We determine the biaxial strain in the (001) plane at which the in-plane stress of ScAl (CsCl type) reaches 1.7 GPa, within 0.1 GPa, using PBEsol calculations in VASP. Calculations are available only at -2.4, -1.2, +1.2 and +2.4 %.

The calculation at -1.2 %, the starting point, gives -0.7 GPa. The value so far is too low. Since more stretching needs more tensile stress, the next run used +1.2 %, which gave 0.8 GPa. A straight line through the two most recent points meets the target near +2.6 %. The run at +2.4 %, the nearest possible setting, yields 1.7 GPa. This value falls within the tolerance, and no further runs are needed.

The following table summarizes all runs in the order in which they were carried out.

```
strain (%)	in-plane stress (GPa)
-1.2	-0.7
1.2	0.8
2.4	1.7
```